Among 15 crystals of space group I-42m, which one has an effective hole mass of 0.36 mₑ, within 0.07 mₑ? Calculations with r2SCAN in VASP check one candidate at a time.

Earlier calculations give the minimum direct gap of each candidate. The table lists them.

```
candidate   minimum direct gap (eV)
CdCu2SiTe4                     0.74
Na2SrSiS4                      3.56
Hf3TiO8                        3.98
Li3NbO4                        5.84
ZnAg2SiS4                      1.79
InCd2CuS4                      0.61
KLaZr2O6                       4.22
Hf2TiSnO8                      2.73
TiZnCu2Se4                     0.77
GaCd2AgS4                      1.43
CaZn3O4                        1.92
MgZn3O4                        1.84
ScTi2AgO6                      2.07
Zn2AgBO4                       1.81
Ga3InN4                        1.36
```

We choose by minimum direct gap. For crystals of space group I-42m, a larger minimum direct gap has mostly gone with a larger effective hole mass.

We begin with Hf3TiO8 and get 1.63 mₑ.

Too high. Next is TiZnCu2Se4, whose minimum direct gap is smaller (0.77 eV). The result is 1.57 mₑ.

That is too high. So a crystal with a smaller minimum direct gap is next: InCd2CuS4, with 0.61 eV. It gives 0.39 mₑ.

This is the crystal we were looking for.